I tried to identify which of 12 crystals that contain fluorine has an electronic permittivity matching 2.641 within 0.100. For this I ran PBEsol calculations in VASP 6.6.1, one candidate at a time. For each candidate, the band gap is known from earlier calculations, as shown in the following table.

```
candidate,band gap (eV)
AgAsF4 (Pmn2_1),2.11
SnPb3F8 (Pm-3m),3.46
Ca4ClF7 (P-43m),5.65
Mg2SnF6 (P-62m),3.86
LaSeF (P6_3/mmc),1.56
Ag2SiF6 (Fm-3m),2.15
Cd3PbF8 (Pm-3m),2.70
CsKGeF6 (P3m1),6.01
Sr2CdSe2F2 (P-4m2),1.89
LiMgAlF6 (P312),7.66
LiBiF6 (R-3),2.86
Cs2PtF6 (Fm-3m),2.70
```

Since earlier results for crystals that contain fluorine show that a larger band gap mostly means a lower electronic permittivity, I used the band gap to decide where to look next.

I began the search with Ca4ClF7 and obtained 2.468.

Since the result was below the target, I moved to a smaller band gap and tried SnPb3F8 (3.46 eV), which gave 3.516.

This was too high, so I chose a crystal with a larger band gap next: Mg2SnF6, whose band gap is 3.86 eV. It gave 2.586.

That meets the target of 2.641 within the tolerance, so this is the crystal I wanted, found after three runs.